Search over 14 films with (11-20) faces for an ionisation energy of 6.42 eV, to within 0.06 eV. Calculations: LDA in GPAW, one crystal at a time. These calculations use geometries relaxed earlier with PBE.

Previously calculated band gap per candidate:

| candidate | crystal structure | film | band gap (eV) |
|---|---|---|---|
| Ca2Zn2SeS3(11-20) | P3m1 | 10.4 Å | 2.10 |
| AlGaAsN(11-20) | P3m1 | 5.3 Å | 0.75 |
| ZnSiN2(11-20) | P3m1 | 9.2 Å | 1.06 |
| MgTe(11-20) | wurtzite | 11.5 Å | 2.44 |
| GaAlN2(11-20) | P3m1 | 9.5 Å | 2.24 |
| KNaCl2(11-20) | R-3m | 4.3 Å | 4.46 |
| InBP2(11-20) | – | 7 Å, P at the surface | 0.54 |
| MgCdTe2(11-20) | R3m | 9.3 Å | 1.72 |
| AlGaBiAs(11-20) | R3m | 10.8 Å | 0.20 |
| InSb(11-20) | wurtzite | 9.4 Å | 0.91 |
| AlGaSbAs(11-20) | R3m | 10.6 Å | 0.53 |
| Be3Se2O(11-20) | – | 11 Å, O at the surface | 3.14 |
| NaInF4(11-20) | R-3m | 3.9 Å | 4.65 |
| Mg2PBr(11-20) | R3m | 16.9 Å | 0.65 |

Earlier results for films with (11-20) faces show that those with a larger band gap mostly have a higher ionisation energy. Used this to choose the next candidate.

Run 1: Mg2PBr(11-20), with an ionisation energy of 5.21 eV. Too low, so next a crystal with a larger band gap: GaAlN2(11-20) (band gap 2.24 eV), which gives 6.16 eV. From a linear estimate the target should lie at a band gap of about 2.68 eV. The nearest candidate still untried is MgTe(11-20), at 2.44 eV, which gives 6.04 eV. The result for MgTe(11-20) moved away from the target, against the rule of thumb, so band gap is not all that counts. Carrying on. Since the last result is too low, tried KNaCl2(11-20) (a larger band gap, 4.46 eV) and got 6.44 eV. This meets the target. Crystal KNaCl2(11-20), result 6.44 eV, total four runs.